This entry documents a search for the share of B replaced by C at which LuYIr6B4 (P6/mmm) attains a volume per atom of 13.705 Å³ (tolerance 0.020 Å³), using RPBE in VASP. Results exist for the settings 0, 25, 50, 75 and 100 % only. Intermediate settings were not computed.

The search begins at 50 %, where the result is 13.492 Å³. The value is lower than required. A second run, at 0 %, is needed to see which way it changes, and it gives 13.691 Å³. As the result falls within the tolerance, the search is complete.